# Which of the films that contain aluminium meets a target surface energy

The aim is to find, among 11 films that contain aluminium, one with a surface energy of 2.0 J/m², give or take 0.1 J/m². Candidates are calculated one by one with PET-OMAD-S+D3(BJ) in UPET 0.3.1.

Earlier calculations already give the mean nearest-neighbour distance of each candidate:

\begin{tabular}{lrrr}
\hline
candidate & crystal structure & film & mean nearest-neighbour distance (Å) \\
\hline
AlAgSeS(010) & Cc & 12.2 Å & 2.33 \\
GaAlP2(11-20) & P3m1 & 7.6 Å & 2.32 \\
AlB2N3(100) & I-4m2 & 4.1 Å & 1.57 \\
AlSb(110) & zinc blende & 15.2 Å & 2.63 \\
Al2CS(11-20) & R3m & 8.7 Å & 2.00 \\
Al6SbAs3P2(10-10) & P31m & 12.0 Å & 2.39 \\
AlBN2(11-20) & P3m1 & 7.1 Å & 1.59 \\
AlGaInN3(11-20) & P3m1 & 8.1 Å & 1.91 \\
Al4GaP5(100) & Imm2 & 3.9 Å & 2.29 \\
AlGa2As2P(11-20) & P3m1 & 5.9 Å & 2.38 \\
ScAlN2(110) & P4/mmm & 8.5 Å & 2.06 \\
\hline
\end{tabular}

Earlier results for films that contain aluminium show that those with a larger mean nearest-neighbour distance mostly have a lower surface energy, which helps guide the choice. The search opens with GaAlP2(11-20), and the result is 1.2 J/m². That is too low, so a crystal with a smaller mean nearest-neighbour distance is next: AlGaInN3(11-20), whose mean nearest-neighbour distance is 1.91 Å. It gives 2.0 J/m². That is a match, which ends the search after two runs.